Finding a density of states near the Fermi level match among films with (11-20) faces

Target: density of states near the Fermi level of 1.18 states/eV per atom, tolerance 0.01 states/eV per atom, among 9 films with (11-20) faces. Density of states near the Fermi level is computed per candidate, using r2SCAN+rVV10 in the unnamed plane-wave code. Earlier calculations supply mean nearest-neighbour distance for all candidates, listed below.

| candidate | crystal structure | film | mean nearest-neighbour distance (Å) |
|---|---|---|---|
| ThAl2(11-20) | P6/mmm | 4.4 Å | 2.79 |
| NbN(11-20) | WC type | 8.8 Å | 2.15 |
| InCu2Sb(11-20) | P-6m2 | 10.5 Å | 2.57 |
| TaWC(11-20) | P3m1 | 6.1 Å | 2.09 |
| Co2NiSi6(11-20) | P-3m1 | 3.8 Å | 2.27 |
| WMoN2(11-20) | P3m1 | 4.4 Å | 1.96 |
| MoGeO2(11-20) | R-3m | 8.4 Å | 2.04 |
| CoPtSi4(11-20) | R-3m | 5.8 Å | 2.29 |
| Al3Ni2(11-20) | P-3m1 | 4.0 Å | 2.40 |

Among films with (11-20) faces, earlier results link a larger mean nearest-neighbour distance to a higher density of states near the Fermi level in most cases. The search uses this to pick the next candidate.

Starting with MoGeO2(11-20), the density of states near the Fermi level comes out as 0.28 states/eV per atom.

This lies below the target. A crystal with a larger mean nearest-neighbour distance is tried next: InCu2Sb(11-20), at 2.57 Å. The result is 0.40 states/eV per atom.

Result too low. Next candidate ThAl2(11-20), mean nearest-neighbour distance 2.79 Å, larger than before. Result 1.18 states/eV per atom.

The result is close enough to 1.18 states/eV per atom, so this crystal is the one. Search finished.